## Adjusting the thickness of a film with (001) faces to set the density of states near the Fermi level of TiSi2 (Cmcm)

Using PBE in GPAW, we seek the thickness of a film with (001) faces for which the density of states near the Fermi level of TiSi2 (Cmcm) comes to 0.349 states/eV per atom, allowing a tolerance of 0.020 states/eV per atom. Only the settings 3.6, 5.4, 7.2 and 8.9 Å were available for the calculations, and any answer must be drawn from them.

The first run, at 3.6 Å, gives 0.750 states/eV per atom. With the first run at a limit of the range and its value too high, the search could move in one direction only. It turned next to 7.2 Å, and the result was 0.457 states/eV per atom.

The last step went the right way but not far enough, so the next run is at 8.9 Å, further on. It gives 0.362 states/eV per atom. This meets the target of 0.349 states/eV per atom within the tolerance, and the search stops.

All of these runs are collected in the following table in the order in which they were carried out.

| thickness (Å) | DOS within 0.2 eV of the Fermi level (states/eV per atom) |
|---|---|
| 3.6 | 0.750 |
| 7.2 | 0.457 |
| 8.9 | 0.362 |